### Finding the right biaxial strain in the (100) plane for a target volume per atom of TiNbSi2Ge2 (C2)

Using PBE in GPAW, we search for the biaxial strain in the (100) plane that gives TiNbSi2Ge2 (C2) a volume per atom of 15.197 Å³, within a tolerance of 0.040 Å³. Calculations can be done at -1.6, -0.8, 0, +0.8 and +1.6 % and at no other settings.

Starting at 0 %, we obtain 15.368 Å³.
We are too high at the moment. Recall that stretching a crystal usually gives it more volume. Following that, we try −0.8 % next, which gives 15.177 Å³.
That meets the target, so we stop after two runs.